Which of the single layers that contain sulfur has the wanted electron affinity

Using LDA in GPAW 26.7.0, candidates among 12 single layers that contain sulfur are calculated one by one until one has an electron affinity within 0.060 eV of 4.881 eV. All structures come from an earlier relaxation with PBE, a different method. From earlier calculations, the candidates have the band gaps shown in the table.

\begin{tabular}{lr}
\hline
candidate & band gap (eV) \\
\hline
ZrTiPtS6 & 0.79 \\
BiSbSeS2 & 0.51 \\
WMoTe2S2 & 1.23 \\
Hf3Se2S4 & 0.80 \\
GaS & 2.18 \\
NbReWS6 & 1.26 \\
ZrSeS & 0.48 \\
Bi2Sb2Se5S & 0.49 \\
Sc2Sb2Te3SeS2 & 0.70 \\
MnPtSe2S2 & 0.24 \\
Bi6Te6Se2S & 0.77 \\
Bi2Te2S & 0.82 \\
\hline
\end{tabular}

Earlier results for single layers that contain sulfur show that those with a larger band gap mostly have a smaller electron affinity. This guides the choice of the next candidate.

For Bi2Sb2Se5S, the first candidate, the calculation gives 5.395 eV. Too high. Next is Bi2Te2S, chosen for its larger band gap of 0.82 eV, and it gives 4.872 eV. Since this result meets the target within the tolerance, this crystal is the answer.